Among 12 crystals that contain lithium, a crystal with a minimum direct gap of 2.015 eV, within 0.100 eV, is sought. The candidates are calculated individually with WC in GPAW 26.7.0. Previous calculations give the following formation energies for the candidates.

| candidate | structure | formation energy (eV/atom) |
|---|---|---|
| LiSbS2 | P3m1 | -0.6034 |
| LiGaSe2 | I-42d | -0.8835 |
| LiH | rock salt | -0.4348 |
| Li2NbBiO6 | R3 | -1.9394 |
| LiBO2 | I-42d | -2.4493 |
| Li2NbVO6 | R3 | -2.4667 |
| Li2AgPSe4 | I-42m | -0.5111 |
| LiBeSb | P6_3mc | -0.2862 |
| Li2TaNbO6 | R3 | -2.6965 |
| LiZnN | half-Heusler | -0.3101 |
| LiZnSb | P6_3mc | -0.3759 |
| LiIn2AgS4 | I-4 | -0.6935 |

Earlier results for crystals that contain lithium show that those with a higher formation energy mostly have a smaller minimum direct gap. This relation guides the choice of the next candidate. The first candidate is LiBeSb, with a minimum direct gap of 1.256 eV. The value lies below the target. Moving to a lower formation energy, the next choice is LiIn2AgS4 (formation energy: -0.6935 eV/atom), with the result 1.191 eV. LiIn2AgS4 does not follow the expected trend: its result lies further from the target. This shows that formation energy is not all that counts. The search continues. Being too low, the last result points to a lower formation energy. LiGaSe2, with -0.8835 eV/atom, is calculated next and gives 2.052 eV. Since the value is sufficiently close to the target of 2.015 eV, this is the crystal that was being looked for. The search required three runs.